### GeC (R-3m): the strain along [1-100] under uniaxial stress needed for a wanted density

Using PET-MAD-S 1.6 in UPET 0.3.1, I look for the strain along [1-100] under uniaxial stress at which GeC (R-3m) reaches a density of 5.62 g/cm³, within 0.01 g/cm³. Runs are available at 0, +1, +2 and +3 % and at no other settings.

Starting at 0 %, I get 5.75 g/cm³. So far the result is too high. Because stretching a crystal usually lowers its density, the next run used +1 %. It gives 5.71 g/cm³. Drawing a straight line through the last two results puts the target near +3.2 %. At +3 %, the nearest setting, I obtain 5.62 g/cm³. It matches the target of 5.62 g/cm³ within the tolerance. Search complete.